### Which biaxial strain in the (11-20) plane gives SiC (wurtzite) the wanted strain normal to the plane

The goal is the biaxial strain in the (11-20) plane that brings the strain normal to the plane of SiC (wurtzite) to -0.26 %, with a tolerance of 0.07 %. The runs use PBEsol in VASP. Only the settings -2, -1, +1 and +2 % are available for runs.

Starting at -2 %, the calculation gives 0.77 %. The value so far is too high. Since a crystal that is stretched in a plane usually gets thinner across it, the search moves to -1 %, which gives 0.36 %. A straight line through the last two runs reaches the target at about +0.5 %. The nearest available setting is +1 %, which gives -0.31 %. This value falls within the tolerance, and the search concludes.